**Finding the right pressure for a chosen change in volume per atom in Ba2ZnMoO6 (Fm-3m)**

We look for the pressure that gives Ba2ZnMoO6 (Fm-3m) a change in volume per atom of -6.4 %, within 0.4 %. Each run is a PBE calculation in the unnamed code. Runs were possible at a fixed set of settings only. These were 4, 8, 12 and 16 GPa.

The first run is at 16 GPa. It gives -9.5 %. The first run sat at one end of the range of settings, and its value was too low. That leaves only settings on one side. The next run uses 12 GPa. It gives -7.6 %. A linear estimate puts the target at roughly 9.5 GPa. We try 8 GPa, the nearest setting, and get -5.4 %. The best the search can offer is 8 GPa, with -5.4 %. It is not within the tolerance. The target of -6.4 % lies between the results for the neighbouring settings 8 GPa and 12 GPa. On a straight line between those results, it would be reached at about 9.8 GPa.